The question here is which of 12 crystals that contain germanium has a band gap of 2.0 eV, within 0.2 eV. The band gap is calculated with G0W0@PBE in VASP, one candidate at a time. All structures were first relaxed with PBE and then used as they were. The mean atomic mass of each candidate is already known and is listed below.

```
candidate           mean atomic mass (u)
TiGeO4 (F-43m)                     30.75
ZrSi2GeO8 (Pm)                     29.00
Si2Ge3Sn (I-4m2)                   65.46
GeCO4 (F-43m)                      24.77
ZrHfGe2O6 (P4/mmm)                 51.10
Ti2GeO6 (C222)                     29.37
Si5Ge (P3m1)                       35.51
Hf2NiPtGe2 (P-4m2)                126.00
SiGeN2O (P2_1)                     28.95
HfGeO3 (Amm2)                      59.82
Zr2SiGeO8 (I-4)                    34.26
SiGe3O8 (Immm)                     31.16
```

The choice is guided by a trend seen in earlier results for crystals that contain germanium: a higher mean atomic mass mostly comes with a smaller band gap.

Starting with TiGeO4, we obtain 6.9 eV. Since the result is too high, we move to Si2Ge3Sn, whose mean atomic mass of 65.46 u is higher. Its result is 0.7 eV. A straight line through the last two results puts the target at a mean atomic mass of about 58.18 u. Of the remaining candidates, HfGeO3 comes nearest with 59.82 u, and it gives 3.6 eV. Here the search comes to an end without success. According to the guiding rule and the values computed so far, the wanted crystal should have a mean atomic mass from 59.82 u to 65.46 u, but no untried candidate lies in that range. The nearest result was that of Si2Ge3Sn, 0.7 eV.